Problem: from 13 crystals of four elements, find a crystal with a mean nearest-neighbour distance of 1.893 Å (tolerance 0.040 Å). The mean nearest-neighbour distance is computed with PET-OMAD-S+D3(BJ) in UPET for one candidate at a time. The following table gives the known mean atomic mass of every candidate.

```
candidate   structure  mean atomic mass (u)
GaB7P4N4         Pmm2                  20.3
YScGaN3          Imm2                  40.9
Al2Ga2AsP3       Amm2                  45.2
Sc2AlInN4        P3m1                  36.0
Y2Al5InN8        R-3m                  33.7
LiInCd2Se4      I-42m                  82.8
Li2GaRhO4       P-3m1                  31.3
Sc3AlInN5          Cm                  34.7
In4GeSb2Te      I-42m                 112.9
YAlIn2N4         R-3m                  50.2
H2C4SN         P2_1/c                  12.0
WMoSe2S2           Pm                  83.6
Al4GaInN6          R3                  31.4
```

Among crystals of four elements, earlier results show a common trend: the higher the mean atomic mass, the larger the mean nearest-neighbour distance, in most cases. This trend directs the search. The search begins with Al2Ga2AsP3, and the result is 2.351 Å. The last value is too high. Choosing a lower mean atomic mass leads to H2C4SN, with a mean atomic mass of 12.0 u, which gives 1.271 Å. Joining the last two results by a straight line gives a mean atomic mass of about 31.1 u for the target. Among those left, Li2GaRhO4 is closest, at 31.3 u, and it gives 1.818 Å. A straight line through the last two results puts the target at a mean atomic mass of about 33.9 u. Of the remaining candidates, Y2Al5InN8 comes nearest (33.7 u) and gives 2.119 Å. Since the value exceeds the target, we turn to a crystal with a lower mean atomic mass, Al4GaInN6 (31.4 u). Its result is 1.906 Å. The search ends here after five runs: this crystal meets the target.